## Tuning the minimum direct gap of GaSb (zinc blende) through the shear strain between [110] and [001]

The aim of this part of the work was to locate the shear strain between [110] and [001] for which the minimum direct gap of GaSb (zinc blende) equals 0.750 eV within a tolerance of 0.005 eV. The calculations were carried out with mBJ in VASP. The structures entering the calculations were taken from an earlier relaxation with r2SCAN. Since runs are possible only at 0, +0.75, +1.5 and +2.25 %, the answer is restricted to these values.

We began at +2.25 %, where the calculation yields 0.714 eV. With the first run at the edge of the range giving too low a value, the search could continue in one direction only, and the run at +0.75 % then gave 0.778 eV. The straight line defined by the last two results crosses the target at approximately +1.41 %, so the next run was made at +1.5 %, the nearest available setting. It yields 0.747 eV. The result is thus within the tolerance, and the search concluded after three runs in total.